**Finding the biaxial strain in the (010) plane that gives Pd5IrSi2Ge (Amm2) the wanted strain normal to the plane**

The question is at which biaxial strain in the (010) plane the strain normal to the plane of Pd5IrSi2Ge (Amm2) reaches 4.50 %, within 0.40 %. I answered it with r2SCAN calculations in VASP. The calculations can only be done at -3, -1.5, +1.5 and +3 %. Any answer has to come from that set.

First run: -1.5 %, giving 2.05 %.

The current value is too low, and a crystal that is stretched in a plane usually gets thinner across it. That makes -3 % the sensible next step. It gave 4.47 %. Good enough, as it's inside the tolerance, and the search ends there.